For Co4Rh (R-3m), we searched for the strain along [0001] under uniaxial stress that brings the volume per atom to 11.78 Å³, allowing a deviation of 0.01 Å³, using PET-OMat-S as implemented in UPET. Runs are available at 0, +0.5, +1 and +1.5 % and at no other settings.

A first run at 0 % returns 11.71 Å³. The value so far is too low. Since stretching a crystal usually gives it more volume, the next run moved to +1 %, which gave 11.79 Å³.

The result falls within the tolerance, so this setting is the one we keep. If we interpolate between the calculated points, a value of exactly 11.78 Å³ corresponds to about +0.875 %.